Searching over the biaxial strain in the (100) plane for a wanted band gap of In2AsP (Pm)

At which biaxial strain in the (100) plane does the band gap of In2AsP (Pm) reach 0.81 eV? We allow a tolerance of 0.01 eV and find the answer with HSE06 calculations in VASP. These calculations did not relax the structures themselves. The structures had already been relaxed with r2SCAN. Before we look for an answer, keep in mind that calculations can only be run at a fixed set of settings, namely 0, +0.5, +1 and +1.5 %.

To start, we run the calculation at 0 %. It gives 0.90 eV. A value that is too high at an extreme setting narrows the search a good deal: only the settings on one side are left. Following this, we move on to +1 %. The calculation gives 0.77 eV. A straight line through the last two runs reaches the target at about +0.69 %. The nearest setting available is +0.5 %, and it gives 0.84 eV. The search stops here with no match. A straight line between the results for +0.5 % and +1 % reaches 0.81 eV at about +0.71 %, but those two neighbouring settings are the nearest we can use, and neither result is within the tolerance. The closer one is +0.5 %, at 0.84 eV.